**Search over pressure for a set volume per atom in CaClF (P4/nmm)**

This search looks for the pressure giving CaClF (P4/nmm) a volume per atom of 14.977 Å³, with a tolerance of 0.050 Å³. Each run is an LDA calculation in CP2K 2026.2. The set-up allows 0, 2, 4 and 6 GPa only, so any answer has to come from one of these.

Starting at 0 GPa, the result is 16.064 Å³. Current result too high. Physically, pressure lowers the volume per atom. That points towards 4 GPa, which returns 15.291 Å³. A straight line through the last two runs reaches the target at about 5.6 GPa. The nearest setting available is 6 GPa, which gives 14.969 Å³. That is within the tolerance of the target, so the search stops here after three runs.